This entry seeks the biaxial strain in the (001) plane at which Pb4TeSe2S (C2/m) has a mean nearest-neighbour distance of 3.0309 Å. A deviation of 0.0020 Å is accepted. The runs use PBEsol in VASP. Runs are available only at the following settings: -1.5, -0.75, 0, +0.75 and +1.5 %.

At +1.5 % the result is 3.0414 Å. The value so far is too high. It is known that stretching a crystal usually moves its atoms apart. The next setting is chosen on the side this points to. That setting is +0.75 %. It gives 3.0372 Å.

The direction was right, the step too short. A run at -0.75 % goes further. The result is 3.0213 Å. Drawing a straight line through the last two results gives about +0.16 %. The closest setting available is 0 %. It yields 3.0312 Å. This is close enough to the target. No further runs are needed.